**Which of the crystals of three elements has the wanted maximum zone-centre phonon frequency without LO shift**

One of 12 crystals of three elements is to be found whose maximum zone-centre phonon frequency without LO shift is 284.6 cm⁻¹, to within 20.0 cm⁻¹. r2SCAN calculations in the unnamed plane-wave code treat one candidate at a time.

From earlier calculations, the candidates have the following volumes per atom:

| candidate | structure | volume per atom (Å³) |
|---|---|---|
| BaAsF | Cmcm | 24.02 |
| Ta2VN3 | P-6m2 | 10.09 |
| HfVN2 | Pmmn | 10.07 |
| Al2In3N5 | R3m | 13.45 |
| Ga3In2N5 | I-4m2 | 12.95 |
| HgCdTe2 | P3m1 | 35.41 |
| LuTaO4 | C2/c | 11.83 |
| InPS4 | I-4 | 24.95 |
| FeNiPd2 | P4/mmm | 13.27 |
| Hf2SN2 | P6_3/mmc | 14.20 |
| HfGeO4 | Cmmm | 10.95 |
| ZrHfN2 | P4/mmm | 11.82 |

Guide: among crystals of three elements, earlier results link a larger volume per atom with a lower maximum zone-centre phonon frequency without LO shift in most cases.

The first candidate is Al2In3N5. Its maximum zone-centre phonon frequency without LO shift comes out as 788.1 cm⁻¹. Too high, so next a crystal with a larger volume per atom: HgCdTe2, at 35.41 Å³. It gives 139.1 cm⁻¹. Since the value is too low, the next candidate has a smaller volume per atom: BaAsF, with 24.02 Å³. Result: 242.7 cm⁻¹. The result is below the target. A smaller volume per atom is needed, so Hf2SN2 (14.20 Å³) comes next and gives 644.3 cm⁻¹. All four runs are done, and none gives the wanted crystal. By the search rule and the results, its volume per atom should be between 14.20 Å³ and 24.02 Å³, but no untried candidate falls there. The closest result was 242.7 cm⁻¹, for BaAsF.